**Finding a target minimum direct gap among crystals of space group R3**

Among 11 crystals of space group R3, I searched for one with a minimum direct gap within 0.100 eV of 3.484 eV, calculating the candidates one at a time with PBE in CP2K 2026.2. Before the calculations, the crystal structures had been relaxed with PBEsol. The mean atomic mass of each candidate is already known and is listed below.

```
candidate	mean atomic mass (u)
NaLiZrMoO6	31.3
Mg2TiSiO6	22.1
ScFe2BiO6	46.2
Li2Ta3NbAg2O12	52.9
NaLiTiMoO6	27.0
ScAlGaInO6	35.2
AlFe2SbO6	35.6
Li7TaO6	23.3
Li7NbO6	17.0
NaLiHfMoO6	40.0
MgZn5O6	37.3
```

I relied on a trend seen in earlier results for crystals of space group R3: where the mean atomic mass is higher, the minimum direct gap mostly falls. I started with ScFe2BiO6, which gives 1.103 eV. The result lies below the target, so the next candidate was NaLiTiMoO6, with a lower mean atomic mass of 27.0 u. Its result is 2.447 eV. That is too low, so I turned next to a crystal with a lower mean atomic mass: Mg2TiSiO6, whose mean atomic mass is 22.1 u. It gives 3.517 eV. This crystal meets the target of 3.484 eV, and I ended the search here.